The aim is to find the strain along [0001] under uniaxial stress that gives Al4NiRhRu2 (R-3m) a mean nearest-neighbour distance of 2.4956 Å, to within 0.0040 Å. Runs with PBE in VASP settle the question. Runs are available only at the following settings: -3, -2, -1 and 0 %.

The first calculation is done at 0 % and comes out at 2.5460 Å.

The value so far is too high. Since stretching a crystal usually moves its atoms apart, the next setting to try is -2 %, and it gives 2.4966 Å. This meets the target: -2 %, with 2.4966 Å.